## Selection of a crystal with a target mean nearest-neighbour distance from crystals that contain silver

Which of 9 crystals that contain silver has a mean nearest-neighbour distance of 2.4859 Å, within 0.0300 Å? The candidates are calculated one by one with PBE in VASP.

The known mean atomic masses of the candidates are listed in the table below.

```
candidate     structure  mean atomic mass (u)
Ag2SnAs2S6          P-3                  61.5
AgS         zinc blende                  70.0
AgSbS2             R-3m                  73.4
MnAgO2         P6_3/mmc                  48.7
AgBiO2           Pmc2_1                  87.2
InAgO2             Pmma                  63.7
InAgTeS              P1                  95.6
In2Ag4SnSb         Pmm2                 112.7
TmYAg2          Heusler                 118.4
```

The choice is guided by earlier results for crystals that contain silver, in which those with a higher mean atomic mass mostly also have a larger mean nearest-neighbour distance. The first candidate is AgSbS2, whose mean nearest-neighbour distance comes out as 2.7799 Å. Since the value is too high, a candidate with a lower mean atomic mass follows, namely MnAgO2 with 48.7 u. The calculation gives 2.0549 Å. A straight line through the last two results puts the target at a mean atomic mass of about 63.4 u. InAgO2 comes nearest among those left, at 63.7 u. It gives 2.1782 Å. With the value too low, AgS is chosen next for its higher mean atomic mass of 70.0 u. Its result is 2.4658 Å. This crystal is therefore the one sought, and the search ends.